Selecting one of the films with (100) faces by its ionisation energy

To find an ionisation energy of 5.4 eV, within 0.1 eV, among 13 films with (100) faces, I ran PBEsol calculations in VASP 6.6.1 for one candidate after another. The table below gives the band gap of the candidates, taken from earlier calculations.

| candidate | crystal structure | film | band gap (eV) |
|---|---|---|---|
| Pb4Te3S(100) | C2/m | 14.5 Å | 0.981 |
| MgH2(100) | rutile | 6.7 Å | 2.969 |
| Al4GaSb5(100) | Imm2 | 8.7 Å | 0.627 |
| GaInSeS(100) | Pmn2_1 | 7.7 Å | 1.140 |
| Si2GeC(100) | Pmn2_1 | 6.5 Å | 0.485 |
| ZrHfO4(100) | P2_1 | 5.0 Å | 3.345 |
| Al4InAs2P3(100) | Imm2 | 8.0 Å | 1.074 |
| Ga3In2As5(100) | C2 | 13.8 Å | 0.826 |
| Ca4SbPO(100) | I4mm | 9.1 Å | 0.314 |
| TiO2(100) | I4_1/amd | 5.7 Å | 2.154 |
| Al2Ga3As5(100) | I-4m2 | 4.0 Å | 1.610 |
| PbO2(100) | rutile | 12.5 Å | 0.277 |
| GaIn4Sb5(100) | Imm2 | 9.1 Å | 0.670 |

For films with (100) faces, previous results indicate that the band gap and the ionisation energy tend to rise together: where the band gap is larger, the ionisation energy is mostly higher as well. This informs the order of candidates.

The calculation for GaIn4Sb5(100), the first candidate, gives 4.6 eV. The value is too low. Moving to a larger band gap, the next candidate was GaInSeS(100), with 1.140 eV, and it gave 5.7 eV. Draw a straight line through the last two points. It reaches the target at a band gap of roughly 1.012 eV. Pb4Te3S(100), at 0.981 eV, is the closest match left. It gives 5.2 eV. Since the result is below the target, I chose a crystal with a larger band gap, namely Al4InAs2P3(100) (1.074 eV), which gave 5.4 eV. With this result, the crystal sought has been found, after four runs.